Which of 14 single layers has an energy above the bulk of 0.462 J/m², within 0.010 J/m²? The energy above the bulk is calculated with r2SCAN+D3(BJ) in VASP, one candidate at a time. The mean nearest-neighbour distance of every candidate is already known from earlier calculations. The table lists these values.

| candidate | mean nearest-neighbour distance (Å) |
|---|---|
| NbMoS4 | 2.4214 |
| PtO2 | 2.0349 |
| BiTeCl | 2.9688 |
| TiSnSe3S | 2.5321 |
| ZrHfSe4 | 2.6703 |
| ZrTaSe2S2 | 2.5308 |
| Mo4Se7S | 2.4840 |
| Bi3SbTe6 | 3.0538 |
| SbAsI6 | 2.8969 |
| WMo2Se3S3 | 2.4388 |
| GaInTeSe | 2.6336 |
| Cd3Br4Cl2 | 2.7130 |
| ZrTi2Sn2Se10 | 2.6096 |
| Ga2In2SeS3 | 2.3876 |

Guide for the search: in earlier results for single layers, a larger mean nearest-neighbour distance mostly came with a lower energy above the bulk.

Starting with WMo2Se3S3, the energy above the bulk comes out as 0.431 J/m². Below the target: the next choice is Ga2In2SeS3, with a smaller mean nearest-neighbour distance of 2.3876 Å, giving 0.261 J/m². The step to Ga2In2SeS3 went the wrong way, contrary to the rule of thumb. The mean nearest-neighbour distance is only part of the picture. Since the value was too low, the next candidate had a smaller mean nearest-neighbour distance. This was PtO2, with a mean nearest-neighbour distance of 2.0349 Å, and it gave 0.461 J/m². That meets the tolerance. The search ends here after three runs.